**Adjusting pressure to reach a target Poisson's ratio in GaAs (zinc blende)**

This search looks for the pressure that brings the Poisson's ratio of GaAs (zinc blende) to 0.26 within 0.01. All runs use PBEsol in VASP 6.6.1. Runs are possible only at the following settings: 0, 2, 4 and 6 GPa.

Starting at 0 GPa, the calculation gives 0.24. Too low at the extreme setting means the remaining settings are all on one side. The next run uses 2 GPa and returns 0.26. That is close enough to 0.26, and the search stops after two runs.